**Finding a crystal with a chosen volume per atom among crystals of three elements**

The task is to find, among 12 crystals of three elements, a crystal with a volume per atom of 12.37 Å³ to within 0.60 Å³. Each candidate is calculated in turn with PBE in Quantum ESPRESSO.

The mean atomic mass is already known for every candidate and is listed in the table below.

| candidate | structure | mean atomic mass (u) |
|---|---|---|
| Li6Br3N | C2/m | 29.5 |
| NbSi3N4 | Pm-3m | 29.1 |
| Cd5Te4S | R3m | 110.5 |
| CaCO3 | R-3c | 20.0 |
| InFePd6 | P4/mmm | 101.1 |
| ZrHf3N2 | Amm2 | 109.1 |
| ZrRuP | P-62m | 74.4 |
| VAlFe2 | Heusler | 47.4 |
| Zn5CdO6 | P3m1 | 44.6 |
| ZnSnO2 | R-3m | 54.0 |
| Nb4AlTe8 | F-43m | 109.2 |
| K3TiF7 | P4/mbm | 27.1 |

The choice of candidates was guided by earlier results for crystals of three elements, in which a higher mean atomic mass mostly came with a larger volume per atom.

The first candidate is Zn5CdO6, whose volume per atom comes out as 13.02 Å³.

The value exceeds the target, so the next candidate has a lower mean atomic mass. This is Li6Br3N, with 29.5 u, and it gives 19.00 Å³.

Against the rule of thumb, the step to Li6Br3N moved the result away from the target. The mean atomic mass is therefore not all that matters, and we carry on. Since the result lies above the target, we turn to a crystal with a lower mean atomic mass, namely CaCO3 (20.0 u), which yields 12.66 Å³.

Since this result lies within the tolerance, the crystal is the one sought, and no further candidates were needed.